## Target density for B2PN (P-3m1): search over pressure

Goal: a density of 2.578 g/cm³ for B2PN (P-3m1), within 0.007 g/cm³, by varying the pressure. All runs use rVV10 in the unnamed code. Runs are possible only at 0, 1, 2 and 3 GPa.

At 0 GPa, the first calculation gives 2.520 g/cm³.

With the value too low, the search moves toward 1 GPa because pressure raises the density. That run gives 2.576 g/cm³. This meets the target 2.578 g/cm³ within the tolerance. The search ends here, after two runs.